## A target transverse speed of sound among crystals that contain silicon

Among 11 crystals that contain silicon, which has a transverse speed of sound of 4.602 km/s? We accept a deviation of 0.200 km/s. The transverse speed of sound comes from PBEsol calculations in VASP 6.6.1, one candidate at a time. The mean atomic mass of every candidate is known in advance. It is listed below.

| candidate | structure | mean atomic mass (u) |
|---|---|---|
| Cu2HgSiSe4 | I-42m | 84.0 |
| SrSi2 | I4_1/amd | 47.9 |
| HfNi2Si2 | I4/mmm | 70.4 |
| VMoSi4 | C2/m | 43.2 |
| ZrTi2SiO8 | Cmmm | 28.6 |
| Si5Sn3 | P-43m | 62.1 |
| SnSiO4 | C222_1 | 35.1 |
| SiC | NiAs type | 20.0 |
| AlSiCN | P3m1 | 20.3 |
| TiSiN2 | R-3m | 26.0 |
| Si3N4 | Fd-3m | 20.0 |

For crystals that contain silicon, earlier results show that a higher mean atomic mass mostly goes with a lower transverse speed of sound. This guides the choice.

The first candidate is AlSiCN. Its transverse speed of sound comes out as 6.650 km/s. The result exceeds the target, so a higher mean atomic mass is needed. VMoSi4 has 43.2 u and gives 5.375 km/s. Assuming a straight line through the last two results, the target lies at a mean atomic mass of about 57.1 u. We pick Si5Sn3, whose mean atomic mass of 62.1 u is closest, and get 3.192 km/s. A linear estimate from the last two points gives a mean atomic mass of about 49.9 u. Of those left, SrSi2 comes nearest, with 47.9 u. It gives 3.384 km/s. The search stopped after four runs without a match. The guiding rule and the results place the wanted mean atomic mass between 43.2 u and 47.9 u. No untried crystal lies in this interval. The closest value, 5.375 km/s, belonged to VMoSi4.